For Cs2CdS2O6 (R-3m), the pressure is sought that yields a lattice parameter a of 5.59 Å, with a tolerance of 0.01 Å. Answers are obtained from PBEsol calculations carried out with GPAW. The available runs are restricted to settings of 0, 1.5, 3 and 6 GPa.

At 6 GPa, the first result is 5.52 Å.

The current value is too low. As pressure usually shortens the lattice parameters, the appropriate next setting is 3 GPa, for which the calculation returned 5.57 Å.

A linear estimate based on the last two runs places the target near 1.8 GPa. The closest available setting is 1.5 GPa, which yields 5.60 Å.

The value thus meets the target of 5.59 Å within the stated tolerance, and the search ends here after three runs.

The runs described above are listed below in the order in which they were carried out.

| pressure (GPa) | a (Å) |
|---|---|
| 6 | 5.52 |
| 3 | 5.57 |
| 1.5 | 5.60 |